The biaxial strain in the (0001) plane is sought at which Si7GeSn2 (R3m) has a density of 3.729 g/cm³, to within 0.020 g/cm³. The density is calculated with PBEsol using VASP 6.6.1. Calculations are available only at the following settings: -3, -1.5, 0, +1.5 and +3 %.

A first calculation at 0 % gives 3.679 g/cm³. It is known that stretching a crystal usually lowers its density. As the value was too low, the search moved to -1.5 %, and the result was 3.764 g/cm³. Neither -1.5 % nor 0 % gives a result within the tolerance of the target value, although the target of 3.729 g/cm³ lies between their results and no setting lies between them. The best available result is 3.764 g/cm³, at -1.5 %. By linear interpolation, the target would be reached near -0.9 %.